Picking one of the cadmium vacancies by its defect formation energy

The task is to pick out, from 16 cadmium vacancies, a crystal whose defect formation energy is 4.78 eV within 0.09 eV. Each candidate is calculated in turn with PET-OMat-S+D3(BJ), using UPET 0.3.1.

For reference, these are the outward shifts of the neighbours of the candidates, known from earlier calculations:

| candidate | crystal structure | defect | mean outward shift of neighbours (Å) |
|---|---|---|---|
| Cd5HgS6 | Cm | Cd vacancy (site 3 of 5), cell of 23 atoms | -0.10 |
| Cd8Te6SeS | Pmm2 | Cd vacancy (next to 2 Se and 2 Te), cell of 31 atoms | -0.32 |
| MgCd4Te4S | Cm | Cd vacancy (site 4 of 4), cell of 29 atoms | -0.43 |
| Cd6Se5S | P3m1 | Cd vacancy (site 5 of 6), cell of 35 atoms | -0.22 |
| MgZn2CdS4 | P3m1 | Cd vacancy, cell of 31 atoms | -0.19 |
| MgZn4Cd3O8 | P3m1 | Cd vacancy, cell of 31 atoms | 0.05 |
| CdHg3Te4 | P-43m | Cd vacancy, cell of 31 atoms | -0.40 |
| Cd5Se2S3 | R3m | Cd vacancy (site 1 of 5), cell of 29 atoms | -0.19 |
| MnCdS2 | R3m | Cd vacancy, cell of 27 atoms | -0.18 |
| Zn2Cd2SeS3 | P3m1 | Cd vacancy (site 2 of 2), cell of 31 atoms | -0.15 |
| ZnCd3S4 | P3m1 | Cd vacancy (site 3 of 3), −2.4% biaxial strain in the (0001) plane, cell of 31 atoms | -0.27 |
| CdPbI4 | R-3m | Cd vacancy, cell of 23 atoms | 0.00 |
| Cd6TeSe2S3 | Cm | Cd vacancy (site 6 of 6), cell of 35 atoms | -0.21 |
| Cd6SeS5 | Cm | Cd vacancy (site 3 of 6), cell of 23 atoms | -0.15 |
| Cd4TeSeS2 | R3m | Cd vacancy (next to 1 S and 3 Se), cell of 31 atoms | -0.26 |
| CdGeAs2 | I-42d | Cd vacancy, cell of 31 atoms | -0.39 |

Earlier results for cadmium vacancies show that those with a larger outward shift of the neighbours mostly have a higher defect formation energy, so I used that to guide the choice. The first candidate was the Cd vacancy in Cd5HgS6, with a defect formation energy of 3.95 eV. That is too low, so the next candidate has a larger outward shift of the neighbours: the Cd vacancy in CdPbI4, with 0.00 Å. It gave 3.21 eV. With the Cd vacancy in CdPbI4, the result went the wrong way, which shows that the outward shift of the neighbours doesn't decide everything. I continued the search. Since the result is below the target, I moved to a larger outward shift of the neighbours and took the Cd vacancy in MgZn4Cd3O8 (0.05 Å), which gave 4.78 eV. That matches the target of 4.78 eV within the tolerance, so this is the crystal I was looking for. It took three runs to find it.